**Finding the biaxial strain in the (001) plane at which CsRbCl2 (P4/mmm) has the wanted band gap**

At which biaxial strain in the (001) plane does CsRbCl2 (P4/mmm) reach a band gap of 4.95 eV, within 0.01 eV? We settle this with PBE calculations done in Quantum ESPRESSO. We can run the calculation at -1, 0, +1 and +2 %, but not at settings between these values.

A first run at 0 % yields 4.89 eV. That is too low, and one run does not tell us which way to go, so we made a second run at +2 %. It gives 4.68 eV. Taking a straight line through the last two runs, we expect the target near -0.6 %. The run at -1 %, the nearest setting available, gives 4.95 eV. That result falls inside the tolerance, and the search ends after three runs.